It is to be determined at which share of Co replaced by Pd a lattice parameter a of 2.856 Å ± 0.003 Å is obtained for FeCo (CsCl type). PBE calculations are run in VASP for this. The runs are restricted to 0, 6.25, 12.5 and 25 %.

At 25 %, a value of 2.902 Å is found in the first run. Too high a value was returned by the first run, made at an extreme setting. This left settings on a single side, of which 12.5 % was taken next. It gave 2.870 Å. A straight line through the last two runs reaches the target at about 7.0 %. The nearest available setting, 6.25 %, gives 2.856 Å. The result lies close enough to the target, and no further runs are needed. In total, three runs were made.